Using PET-OMat-S in UPET, we calculate the elastic constant C33 of 12 crystals of space group P-6m2, one at a time, until we find one at 607.1 GPa within 20.0 GPa.

Earlier calculations give us a starting point: the volume per atom of each candidate, shown in the table below.

| candidate | volume per atom (Å³) |
|---|---|
| VW2N3 | 9.843 |
| Ta3GeS4O | 19.181 |
| CoNi4Cu5 | 11.226 |
| MgCo6Si3Ge3 | 12.527 |
| PdIr4Si | 14.464 |
| Ti3CrN4 | 9.368 |
| LiMg7 | 22.158 |
| NbCo6Si2Ge4 | 12.654 |
| MnFe4CoPt2 | 12.760 |
| Hf2NCl | 14.872 |
| Ba3Te2Se | 42.143 |
| ZrTiCrC | 14.520 |

Among crystals of space group P-6m2, a larger volume per atom usually goes with a lower elastic constant C33, according to earlier results. This helps us decide which candidate to try next.

Our first calculation is for MnFe4CoPt2, with a result of 369.2 GPa. That is too low, so next we take a crystal with a smaller volume per atom: Ti3CrN4, whose volume per atom is 9.368 Å³. It gives 615.4 GPa. That makes this crystal the one we wanted, and the search is done.